Which of the 12 films with (001) faces has an ionisation energy of 5.30 eV, to within 0.10 eV? The ionisation energy is calculated for one candidate at a time with LDA in VASP. The candidates and their band gap, as found in earlier calculations, are as follows.

| candidate | crystal structure | film | band gap (eV) |
|---|---|---|---|
| Si5Se2O8(001) | – | 9 Å, Se at the surface | 2.19 |
| Na4Br2O(001) | I4/mmm | 14.5 Å | 2.15 |
| Mg4ZnO5(001) | Immm | 14.8 Å | 1.98 |
| PdPtSe2S2(001) | P2_1/c | 5.6 Å | 0.82 |
| Si5S2O8(001) | – | 9 Å, S at the surface | 2.76 |
| SrPb2S3(001) | – | 9 Å, Pb at the surface | 0.96 |
| WPbO4(001) | I4_1/a | 11.6 Å | 2.59 |
| AgTcO4(001) | I4_1/a | 11.1 Å | 1.03 |
| Si(001) | diamond | 6.8 Å, H-capped | 1.52 |
| Ta2O5(001) | C2/m | 13.8 Å | 2.06 |
| HfO2(001) | rutile | 6.4 Å | 4.19 |
| MgSe(001) | rock salt | 13.6 Å | 1.72 |

Earlier results for films with (001) faces show that those with a larger band gap mostly have a higher ionisation energy, and this guides the choice of the next candidate.

The first candidate is MgSe(001), with a calculated ionisation energy of 5.45 eV. The result lies above the target. We therefore move to a smaller band gap and try Si(001) (1.52 eV), which gives 5.35 eV. As this falls within the tolerance, the search ends with this crystal after two runs.